At which biaxial strain in the (001) plane does the strain normal to the plane of Zr4CN3 (Pm-3m) come to 0.4 %, within 0.1 %? I tried to answer this with PET-MAD-S 1.6 calculations in UPET 0.3.1. The settings available to me were limited to -2.4, -1.2, +1.2 and +2.4 %.

I began with -2.4 %, which gives 0.8 %. So far the value was too high. It is well established that a crystal that is stretched in a plane usually gets thinner across it, so the next setting to try was +1.2 %, and it gave -0.4 %. By a straight line through the last two points, the target should lie around -1.2 %. At -1.2 %, the nearest setting, the result is 0.4 %. This falls within the tolerance, and I stopped there.